For Ag3Sn (Pmmn), the biaxial strain in the (001) plane was sought at which the strain normal to the plane equalled −2.127 % to within 0.200 %. The runs used r2SCAN in the unnamed code. Runs were possible only at the following settings: -2, -1, +1 and +2 %.

Starting at −1 %, the calculated value was 1.216 %. The run left the value too high. As a crystal that is stretched in a plane usually gets thinner across it, the setting was moved to +1 %, and the result was −1.146 %. A linear estimate from the last two runs put the target at about +1.8 %, so the next run was made at the nearest available setting, +2 %. It gave −2.235 %. This value was accepted as within the tolerance, which ended the search.